Which of 12 crystals of space group P6_3/mcm has a density of 2.097 g/cm³ within 0.300 g/cm³? Candidates are calculated one at a time with MACE-MPA-0 in MACE. Each candidate's mean atomic mass is available in advance, as listed:

```
candidate	mean atomic mass (u)
Zr5CuPb3	127
In2CO3	48
Hf5GaSn3	146
Sc5Sn3	73
Zr3Mo2Si3	69
Y5Si3C	60
Li2CS3	20
Zr5Sb3As	100
Ca6GaN5	32
Zr5Bi3As	129
La5Sn3I	131
La5Sn3	131
```

Among crystals of space group P6_3/mcm, mean atomic mass and density mostly rise together in earlier results: a higher mean atomic mass goes with a higher density. The search uses this.

First run: La5Sn3I, giving 6.577 g/cm³. The last value is too high. Moving to a lower mean atomic mass, the next candidate is Y5Si3C, with 60 u. It gives 4.542 g/cm³. Since the value exceeds the target, Li2CS3 is chosen next for its lower mean atomic mass of 20 u. Result: 2.115 g/cm³. This crystal satisfies the requirement, so no further candidates are checked. Total: three runs.